At which biaxial strain in the (0001) plane does Ga2In2Se3S (P3m1) have a band gap of 1.031 eV? We accept a deviation of 0.030 eV. The calculations use optB88-vdW in VASP. Structure relaxation was a separate step. It used another method, PBE+D3(BJ). Only the settings -3, -2, -1 and 0 % can be used for the runs.

At -1 %, the first run gives 0.667 eV.

The value is too low. We do not yet know the direction. A second run at 0 % gives 0.506 eV.

We draw a straight line through the last two results. It meets the target at about -3.3 %. We run at -3 %, the closest setting we have, and get 1.014 eV.

That meets the target of 1.031 eV. No more runs are needed.

The table below lists all runs in the order in which they were made.

```
strain (%)  band gap (eV)
-1                  0.667
0                   0.506
-3                  1.014
```